# Target heat capacity at 300 K for NaI (rock salt): a search over the pressure

To find the pressure for which the heat capacity at 300 K of NaI (rock salt) is 25.31 J/(K·mol of atoms) (within 0.04 J/(K·mol of atoms)), I ran a series of PBEsol calculations in VASP. Only 0, 0.5, 1, 1.5 and 2 GPa can be used as settings.

I started at 0 GPa, which gives 26.04 J/(K·mol of atoms). First run: an extreme setting, and the value is too high. There is nothing further out in that direction, so the search moves the other way. 0.5 GPa gives 25.71 J/(K·mol of atoms).

A linear estimate from the last two points gives about 1.11 GPa, so I chose the nearest available setting, 1 GPa. This yields 25.49 J/(K·mol of atoms). A straight line through the last two runs reaches the target at about 1.41 GPa. The nearest available setting is 1.5 GPa, which gives 25.30 J/(K·mol of atoms). This is within the tolerance of the target, so I stopped the search here.